Goal: among 11 crystals that contain copper, one with a Sommerfeld coefficient of 3.9 mJ/(K²·mol of atoms), within 0.8 mJ/(K²·mol of atoms). I run PBEsol+DMFT in w2dynamics on the candidates one after the other. Before these runs, the structures were relaxed with PBEsol. The DMFT results are for the paramagnetic state at 600 K. The maximum instantaneous d-shell moment for every candidate is known from previous runs. Here they are:

```
candidate         structure  max. instantaneous moment of a d shell (μB)
Co3Cu5                 P2/m                                        1.646
CoCu                   Amm2                                        1.659
NiCu                WC type                                        1.002
Co5Cu3                 R-3m                                        1.651
GdYCuO4                Cmcm                                        0.791
ZnCu3S4               P-43m                                        0.540
NiCu                  P-6m2                                        1.040
VCuO2              P6_3/mmc                                        1.808
SmCuO3     cubic perovskite                                        0.947
Gd2CuO4              I4/mmm                                        0.787
AlNiCuIr               Pmmm                                        0.959
```

Previous results for crystals that contain copper link a larger maximum instantaneous d-shell moment with a larger Sommerfeld coefficient in most cases, and I choose the next candidate with that in mind.

The first candidate is Co3Cu5, and its Sommerfeld coefficient comes out as 13.8 mJ/(K²·mol of atoms).

That is too high, so next is a crystal with a smaller maximum instantaneous d-shell moment: NiCu (P-6m2), at 1.040 μB. It gives 10.1 mJ/(K²·mol of atoms).

To bring the value down I chose Gd2CuO4, whose maximum instantaneous d-shell moment of 0.787 μB is smaller. Its result is 0.5 mJ/(K²·mol of atoms).

By a straight line through the last two points, the target lies at a maximum instantaneous d-shell moment of about 0.877 μB. Of the candidates left, SmCuO3 is closest with 0.947 μB. It gives 0.6 mJ/(K²·mol of atoms).

The result is below the target, so I picked NiCu (WC type), with a larger maximum instantaneous d-shell moment of 1.002 μB. Result: 3.8 mJ/(K²·mol of atoms).

Close enough to 3.9 mJ/(K²·mol of atoms). This is the one.